The question now is at which thickness of a film with (100) faces the mean nearest-neighbour distance of YSc2In2N5 (C2/m) reaches 2.2417 Å, to within 0.0040 Å. I answer it with PBE calculations in VASP 6.6.1. For this question I work with the settings 4.7, 9.5, 14.2 and 19 Å only, because those are the ones at which a run can be done.

Starting at 4.7 Å, I find 2.1561 Å. Since the first run sat at the edge of the range and fell short, I can only move in one direction. I take 9.5 Å and obtain 2.1981 Å. The value moved towards the target without reaching it, so I go further, to 19 Å. It gives 2.2440 Å. The result lies within the tolerance of the target, so I am done after three runs.